Goal: find the biaxial strain in the (0001) plane at which the volume per atom of GaAlAs2 (P3m1) reaches 23.53 Å³, within 0.07 Å³. We run PBEsol calculations in VASP. The only settings we can calculate are -2, -1, 0, +1 and +2 %.

Starting point +1 %. Result: 23.17 Å³.

The value so far is too low. Since stretching a crystal usually gives it more volume, the next run moves to +2 %, which gives 23.53 Å³.

This is within the tolerance, so the search stops here.